At which share of Ge replaced by Ti does the electronic permittivity of Ge2N2O (Cmc2_1) reach 5.08, within 0.08? r2SCAN calculations in the unnamed code answer this. Calculations are available only at the following settings: 0, 25, 50, 75 and 100 %.

A first run is made at 25 %. It gives 4.22. Since the value is too low and its trend unknown, a second run is made at 50 %. It yields 4.58. A straight line through the two latest runs gives about 85 %. Rounded to the nearest setting, 75 %, the run yields 5.08. With this value inside the tolerance, the search is complete after three runs.